The task is to find the share of Be replaced by Zn at which BeS (zinc blende) has an electronic permittivity of 5.246, within 0.030, using PBE in VASP. Calculations are available only at the following settings: 0, 25, 50, 75 and 100 %.

Starting at 100 %, the value comes out as 5.924. Because the first setting lay at the limit of the range and the value came out too high, only one side is left to search. The run at 50 % gives 5.592. Moving further in the same direction, the run at 25 % gives 5.435. The last step went the right way but not far enough, so the next run is at 0 %. It gives 5.262. This is within the tolerance, which ends the search after four runs.